### Pressure as a route to a target density in AlB3N4 (Imm2)

At what pressure does the density of AlB3N4 (Imm2) reach 2.506 g/cm³ within 0.005 g/cm³? Runs with PBE+D3(BJ) in VASP settle this. Calculations are available only at 0, 0.5, 1 and 1.5 GPa, so the answer must be chosen from these settings.

The search begins at 0 GPa with a value of 2.432 g/cm³.

Because pressure raises the density, a value that is too low calls for a move to 1 GPa. That setting gives 2.505 g/cm³.

This agrees with the target of 2.506 g/cm³ within the tolerance, so the search ends after two runs.